Density of ZrIr2MoSi2 (Pmc2_1) as a function of pressure

Calculations with r2SCAN, performed in VASP 6.6.1, are used to determine the pressure at which ZrIr2MoSi2 (Pmc2_1) attains a density of 11.89 g/cm³, within 0.02 g/cm³. Calculations can be carried out only at the following settings: 0, 2, 4 and 8 GPa.

The initial run is made at 0 GPa and gives 11.54 g/cm³. At this stage the result was too low. It is known that pressure raises the density. Accordingly, the search moved to 2 GPa, where the calculated value was 11.64 g/cm³.

A linear estimate from the last two runs places the target near 7.0 GPa. The closest available setting is 8 GPa, which gives 11.90 g/cm³. This result lies within the tolerance, and the search ended.

The following table gives all runs in order of execution.

| pressure (GPa) | density (g/cm³) |
|---|---|
| 0 | 11.54 |
| 2 | 11.64 |
| 8 | 11.90 |